The task is to find the share of Si replaced by Ge for which the lattice parameter a of ZrTi2NbSi4 (Pm) equals 5.115 Å, allowing 0.002 Å. Runs are done with PET-OMat-S in UPET 0.3.1. We are restricted to 0, 6.25, 12.5 and 25 %. Any other setting cannot be run.

Starting at 25 % gives 5.137 Å. An end setting was used first and its value is too high. Only one side is left to search, and 12.5 % comes next, with 5.119 Å. The change was in the right direction but too small. Continued to 6.25 %, which gives 5.110 Å. Result: no setting found. 6.25 % and 12.5 % bracket the target of 5.115 Å but both miss it by more than the tolerance, and no setting lies between them. Best is 12.5 % (5.119 Å). Linear estimate for the target: about 9.7 %.